Using r2SCAN in the unnamed plane-wave code, we searched for the share of N replaced by C at which NbN (WC type) has a density of states near the Fermi level of 0.465 states/eV per atom, within 0.030 states/eV per atom. Only 0, 25, 50, 75 and 100 % are available as settings for the runs.

We started at 0 %. This gives 0.124 states/eV per atom. Since the first run used an extreme setting and came out too low, the search could only continue in one direction. 25 % was next and gave 0.360 states/eV per atom. The target was not yet reached, so we went on to 75 %. It gives 0.632 states/eV per atom. From a straight line through the last two results, the target lies at about 44 %. At 50 %, the closest setting, the value is 0.486 states/eV per atom. The result is close enough to 0.465 states/eV per atom, so no further runs were needed.